### Screening point defects in crystals that contain tin for a target change in volume per atom

There are 15 point defects in crystals that contain tin. We need one with a change in volume per atom of 2.7 % within 0.3 %. Each candidate is run separately with PBE+D3(BJ) in GPAW. From earlier calculations, the distance to the site's neighbours of every candidate is known. It is listed below.

```json
[
  {"candidate": "PtSnSe4", "crystal structure": "P-3m1", "defect": "25% P", "mean distance to neighbours (Å)": 2.403},
  {"candidate": "NbSn2S6", "crystal structure": "P-3m1", "defect": "25% In", "mean distance to neighbours (Å)": 2.586},
  {"candidate": "ZrSn3Se4S4", "crystal structure": "P3m1", "defect": "Bi-doped, cell of 36 atoms", "mean distance to neighbours (Å)": 3.020},
  {"candidate": "SnS2", "crystal structure": "CdI2 type", "defect": "Sb-doped, −1.2% biaxial strain in the (0001) plane, cell of 27 atoms", "mean distance to neighbours (Å)": 2.615},
  {"candidate": "HfSnSe3S", "crystal structure": "P3m1", "defect": "16.7% Br", "mean distance to neighbours (Å)": 2.791},
  {"candidate": "HfSn4S10", "crystal structure": "P-3m1", "defect": "10% Sb", "mean distance to neighbours (Å)": 3.046},
  {"candidate": "TiSnTe4", "crystal structure": "P3m1", "defect": "In-doped, cell of 24 atoms", "mean distance to neighbours (Å)": 2.909},
  {"candidate": "Sn2TeSeS2", "crystal structure": "P3m1", "defect": "In-doped, cell of 24 atoms", "mean distance to neighbours (Å)": 2.693},
  {"candidate": "ZrSn2S6", "crystal structure": "P-3m1", "defect": "Ta-doped, cell of 36 atoms", "mean distance to neighbours (Å)": 2.488},
  {"candidate": "GeSnS4", "crystal structure": "P3m1", "defect": "Ga-doped, cell of 24 atoms", "mean distance to neighbours (Å)": 2.468},
  {"candidate": "SnO", "crystal structure": "Pmn2_1", "defect": "25% F, −0.5% biaxial strain in the (010) plane", "mean distance to neighbours (Å)": 2.409},
  {"candidate": "Sn4Se5S3", "crystal structure": "Cm", "defect": "P-doped, cell of 24 atoms", "mean distance to neighbours (Å)": 2.604},
  {"candidate": "TiSnS4", "crystal structure": "P-3m1", "defect": "25% As", "mean distance to neighbours (Å)": 2.642},
  {"candidate": "Hf2Sn3Se3S7", "crystal structure": "P3m1", "defect": "14.3% P", "mean distance to neighbours (Å)": 2.615},
  {"candidate": "PtSnS4", "crystal structure": "P2/m", "defect": "25% As, −2.25% biaxial strain in the (001) plane", "mean distance to neighbours (Å)": 2.702}
]
```

In earlier results for point defects in crystals that contain tin, distance to the site's neighbours and change in volume per atom mostly rise together. A larger distance to the site's neighbours points to a larger change in volume per atom. The next candidate is picked on that basis. The first run is on P-doped Sn4Se5S3. It gives −2.8 %. The result is below target. We move to a larger distance to the site's neighbours and pick Bi-doped ZrSn3Se4S4 (3.020 Å). Result: 1.7 %. Too low. Next is a crystal with a larger distance to the site's neighbours: HfSn4S10 with 10% Sb, at 3.046 Å. It gives 2.4 %. This is the crystal in question, and the search is done.